Finding the right pressure for a chosen lattice parameter a in GaB5P2N4 (Cm)

The goal is a lattice parameter a of 14.785 Å for GaB5P2N4 (Cm), give or take 0.007 Å. The question is what pressure gets there. We use GFN1-xTB calculations in tblite to find out. Runs were possible at a fixed set of settings only. These were 0, 0.5, 1 and 2 GPa.

A first calculation at 0 GPa gives 14.714 Å. The first run sat at one end of the range of settings, and its value was too low. That leaves only settings on one side. The next run uses 0.5 GPa. It gives 14.748 Å. A linear estimate puts the target at roughly 1.04 GPa. We try 1 GPa, the nearest setting, and get 14.783 Å. The value is within the tolerance. No further runs are needed.